This report tracks a search among 8 crystals with the wurtzite structure for a Fermi velocity of 3.338 ×10⁵ m/s within 0.090 ×10⁵ m/s, using PBE in CP2K, one candidate per run. All calculations use structures relaxed with PBEsol.

Each candidate's mean atomic mass is known beforehand:

```json
[
  {"candidate": "MnN", "mean atomic mass (u)": 34},
  {"candidate": "VN", "mean atomic mass (u)": 32},
  {"candidate": "WC", "mean atomic mass (u)": 98},
  {"candidate": "WN", "mean atomic mass (u)": 99},
  {"candidate": "TiS", "mean atomic mass (u)": 40},
  {"candidate": "WP", "mean atomic mass (u)": 107},
  {"candidate": "NbN", "mean atomic mass (u)": 53},
  {"candidate": "ScTe", "mean atomic mass (u)": 86}
]
```

The choice is guided by earlier results for crystals with the wurtzite structure: there, a higher mean atomic mass mostly means a higher Fermi velocity.

The first calculation, for WN, gives 4.024 ×10⁵ m/s. Above target. The next candidate, WC, has a lower mean atomic mass of 98 u and gives 3.399 ×10⁵ m/s. This crystal fits the target within tolerance, so the search stops here.